For Ta2O5 (C2/c), the aim is a minimum direct gap of 5.01 eV, within 0.01 eV, and the biaxial strain in the (001) plane needed for it is sought through calculations with evGW0@r2SCAN in VASP. Prior to the calculations, HSE06 was used to relax the crystal structures. Runs could be performed at 0, +0.5, +1 and +1.5 % and at no other settings.

A first calculation at 0 % gives 5.19 eV.

With the first run placed at the extreme end of the range and its result too high, the search could only move in one direction. +0.5 % was therefore tried next, giving 5.12 eV.

The last two runs, joined by a straight line, point to about +1.29 %. The closest available setting, +1.5 %, gives 5.01 eV.

That result is within the tolerance, and no further runs were needed.

The runs described above are collected in the table below, in the order in which they were carried out.

| strain (%) | minimum direct gap (eV) |
|---|---|
| 0 | 5.19 |
| 0.5 | 5.12 |
| 1.5 | 5.01 |